## Adjusting pressure to set the lattice parameter b of ZrHfSe2O2 (Pmm2)

Target: a lattice parameter b of 3.9364 Å (tolerance 0.0050 Å) for ZrHfSe2O2 (Pmm2), adjusted through the pressure. Method: vdW-DF-cx, SIESTA. Calculations are available only at 0, 2.5, 5 and 10 GPa.

A first run was made at 10 GPa. It gives 3.8653 Å. It is known that pressure usually shortens the lattice parameters. As the value so far is too low, the next run used 5 GPa and yielded 3.9128 Å. From a straight line through the previous two runs, the target is expected at about 2.5 GPa. The next run was therefore made at 2.5 GPa and gives 3.9384 Å. This value lies within the tolerance of the target, and the search stops here.